Target: a density of 7.582 g/cm³ (tolerance 0.020 g/cm³) for ZnCdW2O8 (P2), adjusted through the biaxial strain in the (010) plane. Method: PET-OMat-S, UPET. Calculations are available only at -3, -1.5, 0, +1.5 and +3 %.

A first run was made at +1.5 %. It gives 7.402 g/cm³. It is known that stretching a crystal usually lowers its density. As the value so far is too low, the next run used −1.5 % and yielded 7.582 g/cm³. With this result inside the tolerance, the search is complete. It required two runs.